Task: find the strain along [001] under uniaxial stress at which the density of ZrHfC2 (P4/mmm) reaches 9.47 g/cm³, within 0.01 g/cm³. Calculations with SevenNet-0 in SevenNet answer this. Permitted settings for the runs are -0.5, 0, +0.5 and +1 %. Intermediate values are not available.

Run 1 is at +0.5 %: 9.44 g/cm³.

Stretching a crystal usually lowers its density. As the value is too low, 0 % is the next setting to try. It gives 9.47 g/cm³.

This is close enough to 9.47 g/cm³. The search is complete.